This section looks for a mean nearest-neighbour distance of 2.812 Å, within 0.030 Å, among 8 crystals that contain scandium. We compute the mean nearest-neighbour distance of each candidate separately, with PET-MAD-S 1.6 in UPET.

For all candidates, the mean atomic mass is known in advance. It is given below.

| candidate | structure | mean atomic mass (u) |
|---|---|---|
| Sc3Al3Ga2N8 | P3m1 | 29 |
| Y2Sc3N5 | Immm | 38 |
| ScSb2S4I | P4/mmm | 68 |
| ScZn2Te3Cl | P-6m2 | 85 |
| Sc2GaBN4 | P1 | 28 |
| ScNbGa2Sb2 | Amm2 | 87 |
| ScInN2 | P4/mmm | 47 |
| Sc4C3 | R-3m | 31 |

The choice follows a trend seen in earlier results for crystals that contain scandium. Those with a higher mean atomic mass mostly have a larger mean nearest-neighbour distance.

The first candidate is Sc3Al3Ga2N8. Its mean nearest-neighbour distance comes out at 1.948 Å.

This is too low. So a crystal with a higher mean atomic mass is next: ScZn2Te3Cl, with a mean atomic mass of 85 u. It gives 2.771 Å.

The value falls short of the target. A higher mean atomic mass is called for. ScNbGa2Sb2 has 87 u and gives 2.810 Å.

This is the crystal that was sought.